For W4Se7S (P3m1), the goal is a mean nearest-neighbour distance of 2.509 Å, with a tolerance of 0.001 Å. The setting to vary is the biaxial strain in the (0001) plane, and each run is a GFN1-xTB calculation in tblite. The available runs cover -2, -1, 0, +1 and +2 % and nothing in between.

A first run at 0 % returns 2.503 Å. The value so far is too low. Since stretching a crystal usually moves its atoms apart, the next setting to try is +1 %, which gives 2.510 Å.

This result falls inside the tolerance, and the search stops here. An interpolation between the runs places exactly 2.509 Å near +0.86 %.